Sought among 13 crystals of space group P1: a band gap of 1.371 eV, within 0.100 eV. Candidates are calculated one at a time with r2SCAN+rVV10 in the unnamed plane-wave code. Below are the volumes per atom of all candidates, as calculated earlier.

```
candidate    volume per atom (Å³)
ScAlGa2O6                    10.7
GaIn5As2P4                   25.3
W3Te4S2                      23.7
ScAl3Ga4O12                  10.3
Ge2SnPbF8                    15.6
W3Te2S4                      21.0
Sc3AlGa4O12                  11.2
Y2TaNbO8                     11.8
KNaLi6Pb2O8                  11.8
Zn2HgTe3                     27.2
ScNb2VB4                     11.1
Zn2HgS3                      19.3
Zn2HgSe3                     22.1
```

Earlier results for crystals of space group P1 show that a larger volume per atom mostly goes with a smaller band gap. This guides the choice of candidates. Candidate 1 is Zn2HgSe3, with a band gap of 0.636 eV. Since the result falls short, the next pick has a smaller volume per atom: Zn2HgS3 at 19.3 Å³, yielding 1.146 eV. Below the target, so a smaller volume per atom is tried next. Ge2SnPbF8, at 15.6 Å³, gives 4.016 eV. The results and the search rule point to a volume per atom between 15.6 Å³ and 19.3 Å³. No untried candidate falls inside that range, so the search stops here. The closest was Zn2HgS3, at 1.146 eV.